In this example, the question is at which biaxial strain in the (001) plane the minimum direct gap of K2Te (antifluorite) reaches 3.767 eV, within 0.008 eV. To answer it, we run calculations with G0W0@PBEsol in VASP. The structures used here were relaxed beforehand with a different method, PBEsol. Before you choose, check which settings are available. The calculations exist only for -2, -1, 0, +1 and +2 %.

Starting at 0 %, the result is 3.716 eV.

That is too low. With only one run, we do not yet know which way to go, so a second run is made at -2 %. It gives 3.768 eV.

Here the result matches the target of 3.767 eV within the tolerance, and the search ends.

To hit 3.767 eV exactly, interpolation between the runs points to a setting of about -1.96 %.